Which of the crystals of space group Pc reaches the wanted transverse speed of sound

We searched 11 crystals of space group Pc for one with a transverse speed of sound of 4.263 km/s, to within 0.080 km/s. Candidates were calculated one after the other with PET-OMat-S in UPET.

The table below gives the volume per atom for each candidate, as obtained in earlier calculations.

| candidate | volume per atom (Å³) |
|---|---|
| TiVO4 | 10.54 |
| ZrVO4 | 11.09 |
| HfNbO4 | 11.54 |
| Mg2GeSnN4 | 13.20 |
| Fe3CoB4 | 7.94 |
| Zn2CdHgTe2Se2 | 29.89 |
| ZnSiSbAs | 25.12 |
| HfVO4 | 10.91 |
| ZnCd2WN4 | 14.67 |
| HfSnS4 | 20.69 |
| TiNbO4 | 11.57 |

For crystals of space group Pc, earlier results indicate that the transverse speed of sound is mostly lower where the volume per atom is larger. The choice of candidates follows this trend.

The search begins with HfSnS4. Its transverse speed of sound is 2.526 km/s.

This is too low, so the next candidate should have a smaller volume per atom. We chose Fe3CoB4, with a volume per atom of 7.94 Å³, which gives 4.337 km/s.

That matches the target of 4.263 km/s, so this is the crystal sought, found after two runs.